We look for the pressure that brings the lattice parameter c of NaBi (P4/mmm) to 4.7750 Å, with a tolerance of 0.0050 Å, using PBEsol calculations in Quantum ESPRESSO 7.5. The runs are restricted to 0, 0.5, 1 and 1.5 GPa, and no other settings can be used.

At 0 GPa, the first calculation gives 4.8078 Å. The value so far is too high. Since pressure usually shortens the lattice parameters, the next setting should be 0.5 GPa, which gives 4.7725 Å. As this falls within the tolerance, we stop the search, having made two runs in total.